### Tuning the mean nearest-neighbour distance of Sc2GaInO6 (R3) by biaxial strain in the (10-10) plane

Target: a mean nearest-neighbour distance of 2.027 Å (within 0.001 Å) for Sc2GaInO6 (R3). The biaxial strain in the (10-10) plane is varied and each setting is calculated with MACE-MPA-0 in MACE 0.3.16. The answer is limited to the computed settings, which are -2.25, -1.5, -0.75 and 0 %.

First run: 0 %, giving 2.041 Å. The value so far is too high. Since stretching a crystal usually moves its atoms apart, the next run uses -0.75 %, which gives 2.034 Å. Drawing a straight line through the last two runs puts the target near -1.50 %. The closest available setting is -1.5 %, which gives 2.027 Å. The result meets the target of 2.027 Å within the tolerance. The search is complete.